Which of 13 crystals that contain germanium has an effective electron mass of 0.200 mₑ, within 0.020 mₑ? We calculate the effective electron mass for one candidate at a time with r2SCAN+rVV10 in VASP 6.6.1. These calculations start from structures relaxed with rev-vdW-DF2. For each candidate the band gap is already known from previous calculations, as shown below.

| candidate | band gap (eV) |
|---|---|
| GeSnS2 (Cc) | 1.2 |
| In2Ge2O5 (P-3m1) | 0.5 |
| GeO (Cmce) | 2.1 |
| Ge2SeS (Amm2) | 0.6 |
| Ge2O3 (Cmcm) | 2.5 |
| GeSnS2 (Pmn2_1) | 1.0 |
| GeBi3SbSe7 (P3m1) | 0.4 |
| GeSnS2 (P1) | 1.1 |
| GeSe (R3m) | 0.5 |
| BaGeF4 (P4/nmm) | 4.3 |
| Y2Ge2Te5 (P-3m1) | 1.0 |
| GeSnS4 (P-3m1) | 0.8 |
| GeBi3SbS7 (P3m1) | 0.7 |

Among crystals that contain germanium, a larger band gap has mostly gone with a larger effective electron mass in earlier results. The search uses this to choose candidates.

Starting with GeSnS2 (Cc), we get 0.245 mₑ. The result exceeds the target. We pick a crystal with a smaller band gap, GeSnS2 (Pmn2_1) at 1.0 eV, and obtain 0.248 mₑ. The rule of thumb fails for GeSnS2 (Pmn2_1), whose result moved away from the target. Since the band gap is not the only factor, we keep searching. We need a lower value and therefore a smaller band gap. The next candidate, GeBi3SbS7 (0.7 eV), yields 0.254 mₑ. Against expectation, GeBi3SbS7 moved the result away from the target. The band gap alone does not decide, and the search continues. We need a lower value and therefore a smaller band gap. The next candidate, GeBi3SbSe7 (0.4 eV), yields 0.162 mₑ. This is too low, so the next candidate has a larger band gap: Ge2SeS, with 0.6 eV. It gives 0.277 mₑ. Since the value is above the target, the next choice is In2Ge2O5, whose band gap is smaller at 0.5 eV. The result is 0.208 mₑ. This crystal meets the target of 0.200 mₑ, and the search stops here.